Goal: find the strain along [1-100] under uniaxial stress at which TiCr3O6 (R3) has a uniaxial stress of 1.9 GPa, within 0.3 GPa. We use PBEsol calculations in the unnamed code. Values are available at -2, -1, +1 and +2 %. Other settings have no entries.

The search begins at -2 %, with a result of -3.0 GPa. The value so far is too low. Since more stretching needs more tensile stress, the next run uses +1 %. It gives 1.7 GPa. That is within the tolerance. In total the search took two runs.